We search for the biaxial strain in the (100) plane that brings the in-plane stress of CaMgHN (I4_1md) to 1.181 GPa within 0.300 GPa, using LDA in CP2K. Runs are available at -1.5, -0.75, +0.75 and +1.5 % and at no other setting.

Our first run uses +1.5 % and returns 2.292 GPa. It is known that more stretching needs more tensile stress. As the present result is too high, the search continues with -0.75 % and finds -1.262 GPa.

A straight line through the two latest points meets the target near +0.80 %. At +0.75 %, the closest available setting, we obtain 1.200 GPa. With this the search reaches 1.181 GPa within the tolerance and stops.